Calculations with PBEsol in Quantum ESPRESSO 7.5 are carried out on 12 crystals that contain aluminium, one at a time, to find one with a density of 7.030 g/cm³, within 0.300 g/cm³.

The table below gives the known mean atomic mass of every candidate.

```
candidate,mean atomic mass (u)
AlBC (P-6m2),16.60
AlInSbAs (Pmm2),84.62
ScAlO3 (C2/m),23.99
Al3Ir (Pmm2),68.29
GaAlP2 (I-42d),39.66
Al4GaSb5 (Imm2),78.65
AlGa2InAs4 (P-42m),72.62
Al2BN3 (I-4m2),17.80
AlGaInN3 (C2/m),42.26
Al4NiPt2Ru (Cmmm),82.23
AlCo4CuSe8 (F-43m),68.43
AlNi2W (Heusler),82.05
```

Earlier results for crystals that contain aluminium show that those with a higher mean atomic mass mostly have a higher density. This relation is used to guide the choice of candidates.

1. For Al2BN3, the first crystal considered, the calculation gives 3.341 g/cm³.
2. Since the result falls short of the target, the next candidate should have a higher mean atomic mass. AlGaInN3, at 42.26 u, is selected and yields 6.955 g/cm³.

With this result the search is complete after two runs. The crystal matches 7.030 g/cm³ within the tolerance.